Which of 15 crystals of three elements has a minimum direct gap of 3.38 eV, within 0.10 eV, is settled here by calculating the candidates one after another with PBEsol+U in SIESTA. All calculations start from structures relaxed earlier with r2SCAN.

The mean atomic mass is already known for every candidate and is listed below.

```
candidate         structure  mean atomic mass (u)
ZrSiO4               P2_1/c                    31
SrTiO3     cubic perovskite                    37
ZrTi3O8                  P2                    30
SiGeO4                F-43m                    27
La4PtO8                Cmmm                    68
HfTiSe4              P2_1/m                    90
CdTiO3                  R3c                    42
HfTiO4               P2_1/m                    48
GeCO4                 F-43m                    25
TiGeO4                F-43m                    31
Hf3SnO8               P-43m                    65
VGa3O7                  R3m                    34
HfTiS4               P2_1/m                    59
GeSnO4                F-43m                    43
CoRh2O4              spinel                    47
```

Within crystals of three elements, earlier results show that the minimum direct gap is mostly smaller where the mean atomic mass is higher. This tendency guides the selection.

1. With GeSnO4 as the first candidate, the result is 1.83 eV.
2. The result is too low, so the next candidate should have a lower mean atomic mass: GeCO4, at 25 u, which gives 3.36 eV.

This crystal is therefore the one that was sought.